**Locating a given surface energy among films with (010) faces**

To identify which of 8 films with (010) faces had a surface energy of 0.42 J/m² within 0.04 J/m², the candidates were calculated individually with PET-MAD-S 1.6+D3(BJ) in UPET.

The table below gives the mean nearest-neighbour distance of every candidate, as known from previous calculations.

| candidate | crystal structure | film | mean nearest-neighbour distance (Å) |
|---|---|---|---|
| AlIn2As2P(010) | Cm | 8.3 Å | 2.441 |
| PdPtTe4(010) | P2_1/c | 13.5 Å | 2.713 |
| Cd2HgTe2Se(010) | Imm2 | 6.9 Å | 2.709 |
| AlGa3Bi2As2(010) | Cm | 8.6 Å | 2.515 |
| GaIn4As5(010) | Imm2 | 10.8 Å | 2.559 |
| RbInBr4(010) | P2_1/c | 7.2 Å | 2.687 |
| Sc3AlInN5(010) | Cm | 4.5 Å | 2.108 |
| Lu2YN3(010) | Immm | 7.2 Å | 2.329 |

For films with (010) faces, previous results indicated that the mean nearest-neighbour distance and the surface energy mostly moved in opposite directions, those with a larger mean nearest-neighbour distance having a lower surface energy. This informed the selection. Starting with Lu2YN3(010), the calculation gave 1.63 J/m². Being too high, the result led to the choice of PdPtTe4(010), a crystal with a larger mean nearest-neighbour distance of 2.713 Å, which yielded 0.40 J/m². This crystal satisfied the requirement of 0.42 J/m², and the search closed after two runs.